**Candidates among crystals of four elements for a required minimum direct gap**

A minimum direct gap of 1.7 eV, to within 0.1 eV, is sought among 12 crystals of four elements. One candidate at a time is calculated with r2SCAN+rVV10 in VASP.

Earlier calculations have given the volume per atom for every candidate. These values are collected below.

```
candidate    structure  volume per atom (Å³)
WMoTe3Se        P2_1/m                 24.66
AsPTe2Se           R3m                 25.52
KHf2BiO6         Fm-3m                 13.61
CdHgC2S6           R-3                 20.17
YAlGa2N4          P2/m                 10.52
TiSn2Se2S4          Cm                 23.14
SnPbSeS           Amm2                 26.29
SnSb2Te2Se2        R3m                 29.96
Mg2ZnSn3O6          Pm                 15.44
Sn4Te2SeS           Pm                 29.26
LaAl2BiO6        P-3m1                 13.09
Pb4As2Te2S5       R-3m                 26.03
```

Among crystals of four elements, those with a larger volume per atom have mostly been found to have a smaller minimum direct gap. The choice is guided accordingly.

1. Starting with SnPbSeS, the result is 1.0 eV.
2. The value falls short of the target. Next, CdHgC2S6 is chosen for its smaller volume per atom (20.17 Å³), and 1.3 eV is obtained.
3. A straight line through the last two results puts the target at a volume per atom of about 12.01 Å³. Of the candidates left, LaAl2BiO6 comes nearest, at 13.09 Å³. It gives 2.9 eV.
4. As the value lies above the target, Mg2ZnSn3O6 is selected, having a larger volume per atom of 15.44 Å³. It gives 1.6 eV.

For Mg2ZnSn3O6, 1.6 eV is found, which satisfies the target. In all, four runs were required.